This search covers 9 crystals that contain gallium. The target is a formation energy of -1.358 eV/atom, within 0.030 eV/atom, and each candidate gets its own PET-OMAD-S run in UPET. The mean atomic mass of each candidate is already known:

\begin{tabular}{lrr}
\hline
candidate & structure & mean atomic mass (u) \\
\hline
ScGaIn2N4 & Cm & 50 \\
AlGa3P3N & R3m & 43 \\
Sc3GaIn2N6 & P31m & 43 \\
YGa4InN6 & Cm & 47 \\
Ga2In2AsP3 & Fmm2 & 67 \\
Al2Ga3Sb4As & R3m & 83 \\
Sc2Al3GaN6 & C2/m & 27 \\
Ga2Se3 & Cc & 75 \\
Ga2InN3 & I4/mmm & 49 \\
\hline
\end{tabular}

Among crystals that contain gallium, mean atomic mass and formation energy mostly rise together: a higher mean atomic mass tends to mean a higher formation energy. This guides our choice.

The first candidate is ScGaIn2N4. Its formation energy comes out as -0.427 eV/atom. Since the result is too high, the next candidate has a lower mean atomic mass: Sc2Al3GaN6, at 27 u, giving -1.362 eV/atom. The result meets the target of -1.358 eV/atom, so this is our crystal.